For Ti2Pd (I4/mmm), the thickness of a film with (110) faces is changed until the density of states near the Fermi level comes to 1.807 states/eV per atom, within 0.010 states/eV per atom. Method: PBE. Program: Quantum ESPRESSO. Runs are available only at 4.4, 6.6, 8.8 and 11 Å.

Run 1 at 11 Å gives 1.259 states/eV per atom. Since the first value was too low and came from an end setting, the search can only move one way. It moves to 6.6 Å, which gives 1.767 states/eV per atom. That step was too small. The next run goes further, to 4.4 Å. It gives 1.803 states/eV per atom. This meets the target of 1.807 states/eV per atom. No further runs.